Selecting from crystals of three elements by mean nearest-neighbour distance

This section searches 11 crystals of three elements for a mean nearest-neighbour distance of 1.85 Å, with a tolerance of 0.03 Å. We compute the mean nearest-neighbour distance of one candidate after another with PET-OMat-S in UPET 0.3.1.

For every candidate the mean atomic mass is already known. The table gives it.

\begin{tabular}{lrr}
\hline
candidate & structure & mean atomic mass (u) \\
\hline
ZrTiO4 & I4\_1/amd & 33.8 \\
HfVO4 & Cmmm & 48.9 \\
Ru6SiGe & R-3m & 88.4 \\
NiCu2Sn & Heusler & 76.1 \\
Co2IrRu & C2/m & 102.8 \\
FeCoNi2 & R3m & 58.0 \\
Ni3SO6 & R3 & 30.4 \\
Cd8SeS7 & P3m1 & 75.2 \\
TaSi3Ge4 & P-43m & 69.5 \\
Si3Ge4Sn & P-43m & 61.7 \\
PtRhIr2 & P4/mmm & 170.6 \\
\hline
\end{tabular}

For crystals of three elements, previous results indicate that mean atomic mass and mean nearest-neighbour distance mostly rise together, so that a higher mean atomic mass points to a larger mean nearest-neighbour distance. This serves as a guide in the search.

The search starts with Si3Ge4Sn. Its mean nearest-neighbour distance is 2.47 Å. The value lies above the target. We therefore choose Ni3SO6, with a lower mean atomic mass of 30.4 u, and obtain 1.80 Å. From a linear estimate through the last two points, the target requires a mean atomic mass near 32.7 u. The nearest remaining candidate is ZrTiO4, at 33.8 u, which gives 1.87 Å. With this crystal the search reaches its goal. It takes three runs in all.